Lattice parameter b of MgSn5O6 (Cm) as a function of pressure

Target: a lattice parameter b of 5.229 Å ± 0.010 Å for MgSn5O6 (Cm). Setting varied: pressure. Method: r2SCAN+D3(BJ) in VASP. Runs are available only at 0, 5, 10 and 20 GPa.

Run 1 at 0 GPa: 5.372 Å. Because pressure usually shortens the lattice parameters, a value that is too high calls for a move toward 10 GPa. That run gives 5.225 Å. This is within the tolerance, and the search ends. Between the runs, the interpolated setting for exactly 5.229 Å is about 9.73 GPa.